We search 9 crystals of space group I4/mmm that contain cobalt for a density of states near the Fermi level of 0.73 states/eV per atom, with a tolerance of 0.04 states/eV per atom. Candidates are calculated one by one using PBEsol in SIESTA 5.4.2. The crystal structures were relaxed with PBE before these calculations.

Each candidate's mean atomic mass is already available. The table lists it.

```
candidate	mean atomic mass (u)
Co2NiSi6	38.3
CoNi2Si6	38.3
Fe2Co3	57.7
TiCo3	56.2
Co3Ni2Pt2	97.8
Fe4Co3Ni	57.4
AlCo2Cu2	54.4
Co3Pd2Pt2	111.4
Fe2Co3Pt2	96.9
```

The search is guided by earlier results for crystals of space group I4/mmm that contain cobalt: where the mean atomic mass is higher, the density of states near the Fermi level is mostly higher too.

The search begins with Co3Ni2Pt2, which gives 1.30 states/eV per atom. Since the value is above the target, the next choice is Fe2Co3, whose mean atomic mass is lower at 57.7 u. The result is 0.74 states/eV per atom. The result matches the target of 0.73 states/eV per atom, so this is the crystal sought. The search ends after two runs.